The task is to find a crystal with a mean nearest-neighbour distance of 2.5871 Å, within 0.0300 Å, among 11 crystals that contain gallium. The mean nearest-neighbour distance of each candidate is computed separately with PBEsol in VASP 6.6.1.

Known values of the mean atomic mass for the candidates are as follows.

| candidate | structure | mean atomic mass (u) |
|---|---|---|
| Mn2GaPt | Pmmm | 94 |
| GaSb2P3 | P-6m2 | 68 |
| GaN | wurtzite | 42 |
| Al2Ga2InP5 | I-4m2 | 46 |
| Ga2In2SbAsP2 | Pm | 78 |
| AlGaIn2P4 | P1 | 56 |
| Zn3GaBN4 | Cc | 37 |
| Sc2GaBN4 | Imm2 | 28 |
| Y2Sc2GaN5 | Cm | 41 |
| ScGaN2 | P-6m2 | 36 |
| Al2Ga2As3P | Cm | 56 |

The choice is guided by a trend seen in earlier results for crystals that contain gallium: a higher mean atomic mass mostly comes with a larger mean nearest-neighbour distance.

Start with Al2Ga2InP5. The result is 2.3834 Å.

The result is below target, so a higher mean atomic mass is called for. AlGaIn2P4 has 56 u and comes out at 2.4048 Å.

The result falls short of the target. We therefore choose GaSb2P3, whose mean atomic mass is higher (68 u), and obtain 2.5970 Å.

This crystal is the one sought, and the search ends.